# Crystals that contain platinum: selection by shear modulus

This section searches 12 crystals that contain platinum for one with a shear modulus of 114.8 GPa to within 3.0 GPa, calculating the shear modulus of each candidate in turn with MACE-MPA-0 in MACE 0.3.16.

Earlier calculations give the following values of the formation energy for the candidates.

| candidate | formation energy (eV/atom) |
|---|---|
| PdPtSi2 (Cc) | −0.63 |
| AlAuPt10P2 (Pmmm) | −0.41 |
| MnFeNiPt (P4/mmm) | −0.16 |
| La2AlPt4Si2Ge (P4mm) | −1.09 |
| CoNiPt2 (I4/mmm) | −0.10 |
| Sr4AuPt3As4 (P6_3/mmc) | −1.00 |
| Co2NiPt (Cmmm) | −0.03 |
| FeCo6Pt7 (P4/mmm) | −0.11 |
| MnCo2Ni2CuPt2 (P4/mmm) | −0.06 |
| Pt7IrSi8 (Pm) | −0.70 |
| Pt3RhO8 (P2/m) | −0.70 |
| AlGa7Pt4 (P-43m) | −0.64 |

For crystals that contain platinum, earlier results indicate that the shear modulus is mostly higher when the formation energy is higher. This is used to select candidates.

The first candidate is AlAuPt10P2. Its shear modulus comes out as 57.0 GPa.

Too low. Moving to a higher formation energy, Co2NiPt (−0.03 eV/atom) is calculated next and gives 115.4 GPa.

This crystal satisfies the tolerance for the target value 114.8 GPa, which ends the search after two runs.